Among 8 crystals that contain tin, we search for an effective electron mass of 0.375 mₑ, with a tolerance of 0.009 mₑ. The effective electron mass is calculated for one candidate after another, with SCAN in GPAW. The structures used here come from an earlier relaxation with rev-vdW-DF2. For each candidate, the band gap is already known from earlier calculations. The table shows these values.

| candidate | structure | band gap (eV) |
|---|---|---|
| CaSnI2F2 | P4mm | 2.4 |
| SnPbI2F2 | P4mm | 1.8 |
| GeSnSe2 | Pmn2_1 | 0.6 |
| SnPb3O4 | I4mm | 1.0 |
| Ge3SnTe2Se2 | Pm | 0.5 |
| BaSnO2 | P4mm | 1.1 |
| GeSnSe2 | P2_1/m | 0.7 |
| CaSnO2 | P4mm | 1.8 |

The choice was guided by earlier results for crystals that contain tin. In that group, those with a larger band gap mostly have a larger effective electron mass.

We start with GeSnSe2 (P2_1/m). The result is 0.218 mₑ. The value is too low, so the next crystal needs a larger band gap. We try SnPbI2F2 (1.8 eV) and get 0.380 mₑ. That matches the target of 0.375 mₑ within the tolerance. The search ends with this crystal.